Finding the strain along [001] under uniaxial stress that gives NiSi (Pnma) a chosen volume per atom

This search looks for the strain along [001] under uniaxial stress that gives NiSi (Pnma) a volume per atom of 11.650 Å³, to within 0.009 Å³. Each run is an LDA calculation in VASP. Calculations are available only at -1.2, 0, +1.2 and +2.4 %.

The first run is made at 0 %. The result is 11.584 Å³. The last result was too low. In general, stretching a crystal usually gives it more volume. This led to +2.4 % as the next setting, with a result of 11.675 Å³. A straight line through the last two runs reaches the target at about +1.7 %. The nearest available setting is +1.2 %. It gives 11.629 Å³. Neither +1.2 % nor +2.4 % gives a result within the tolerance, although the target of 11.650 Å³ lies between them. They are neighbouring settings. The closer value, 11.629 Å³, belongs to +1.2 %. A straight line between the two results reaches the target at about +1.7 %.